## Crystals of four elements screened for a target minimum direct gap

The goal is a minimum direct gap of 1.84 eV, within 0.06 eV, and the candidates are 11 crystals of four elements. Calculations with PBEsol in the unnamed plane-wave code are done for one candidate at a time.

The table below lists the formation energy of every candidate, taken from earlier calculations.

| candidate | structure | formation energy (eV/atom) |
|---|---|---|
| Hf2SiPbO8 | P3m1 | −2.36 |
| Al3B2AsP4 | R3m | −0.17 |
| Mg3TeSeS | P3m1 | −1.12 |
| ScZnInO4 | R3m | −2.23 |
| HfTi2Pb3O9 | Pmm2 | −2.44 |
| Al7Sb2As4P | R3m | −0.33 |
| TiSi3Sn2O12 | P2 | −2.37 |
| AlGaAsP | Cm | −0.43 |
| YGa2In3N6 | P3m1 | −0.19 |
| Al2InAs2P | I-4m2 | −0.38 |
| Ga4SbAsP2 | Cm | −0.28 |

Earlier results for crystals of four elements show that those with a higher formation energy mostly have a smaller minimum direct gap. This guides the choice of candidates.

1. First, Al2InAs2P is calculated, giving 1.18 eV.
2. The result is below the target. We therefore move to a crystal with a lower formation energy, namely Mg3TeSeS (−1.12 eV/atom), which gives 1.32 eV.
3. This is too low, so the next candidate has a lower formation energy: ScZnInO4, whose formation energy is −2.23 eV/atom. It gives 1.83 eV.

This is the crystal the search was looking for.